# Picking a crystal from crystals that contain niobium by its Young's modulus

Which of 11 crystals that contain niobium has a Young's modulus of 442 GPa, within 10 GPa? We calculate the Young's modulus one candidate at a time with PET-MAD-S 1.6 in UPET 0.3.1. The table below lists the volume per atom for each candidate, taken from earlier calculations.

| candidate | structure | volume per atom (Å³) |
|---|---|---|
| HfNb3Si8 | C222 | 14.8 |
| TiNb2MoN4 | P-6m2 | 10.4 |
| Nb2W3 | Fmmm | 16.7 |
| NbP | I4_1md | 16.0 |
| NbGaBr6 | R-3 | 31.5 |
| ZrNbN2 | P4/mmm | 11.5 |
| Ti2Nb2C3N | I4/mmm | 10.6 |
| Nb4CS3 | P3m1 | 14.8 |
| Nb3Mo4 | C2/m | 16.7 |
| TaNbMo2As4 | Pm | 17.1 |
| NbGaS4 | R-3m | 19.2 |

The choice is guided by earlier results for crystals that contain niobium, where a larger volume per atom mostly went along with a lower Young's modulus.

We start with Nb2W3. Its Young's modulus comes out as 214 GPa. That's too low, so next is a crystal with a smaller volume per atom: Ti2Nb2C3N, at 10.6 Å³. It gives 436 GPa. This crystal meets the target, and the search ends after two runs.